# Searching zinc-doped crystals for a chosen substitution energy

Which of 10 zinc-doped crystals has a substitution energy of 1.64 eV, within 0.10 eV? We calculate the substitution energy with r2SCAN in the unnamed code, one candidate at a time. The next table collects the distance to the site's neighbours for each candidate, as found in earlier calculations.

```json
[
  {"candidate": "Li5Al4", "crystal structure": "C2/m", "defect": "Zn-doped, cell of 72 atoms", "mean distance to neighbours (Å)": 2.8973},
  {"candidate": "Ge3N4", "crystal structure": "P6_3/m", "defect": "Zn-doped, cell of 42 atoms", "mean distance to neighbours (Å)": 1.9367},
  {"candidate": "MnAl2FeRh4", "crystal structure": "P4/mmm", "defect": "Zn-doped, cell of 32 atoms", "mean distance to neighbours (Å)": 2.6193},
  {"candidate": "NaLi4F5", "crystal structure": "I4/mmm", "defect": "Zn-doped, cell of 50 atoms", "mean distance to neighbours (Å)": 2.2622},
  {"candidate": "AlNi7", "crystal structure": "Fm-3m", "defect": "Zn-doped, cell of 32 atoms", "mean distance to neighbours (Å)": 2.4811},
  {"candidate": "GaSb", "crystal structure": "zinc blende", "defect": "Zn-doped, cell of 32 atoms", "mean distance to neighbours (Å)": 2.6168},
  {"candidate": "HfGaNi", "crystal structure": "P-62m", "defect": "Zn-doped, cell of 27 atoms", "mean distance to neighbours (Å)": 2.5345},
  {"candidate": "GaAlN2", "crystal structure": "Cm", "defect": "Zn-doped, cell of 36 atoms", "mean distance to neighbours (Å)": 1.9994},
  {"candidate": "Zr3AlIn2", "crystal structure": "P4/mmm", "defect": "Zn-doped, cell of 24 atoms", "mean distance to neighbours (Å)": 3.0055},
  {"candidate": "Ti10Ga6C", "crystal structure": "P-31m", "defect": "Zn-doped, cell of 51 atoms", "mean distance to neighbours (Å)": 2.8323}
]
```

For zinc-doped crystals, earlier results link a larger distance to the site's neighbours to a lower substitution energy in most cases. We let this steer the search. For Zn-doped Zr3AlIn2, our first candidate, the substitution energy is 0.48 eV. We need a higher value, so we choose Zn-doped MnAl2FeRh4, with a smaller distance to the site's neighbours of 2.6193 Å. Its result is 1.64 eV. The result lies within the tolerance of the target, which makes this the crystal we seek.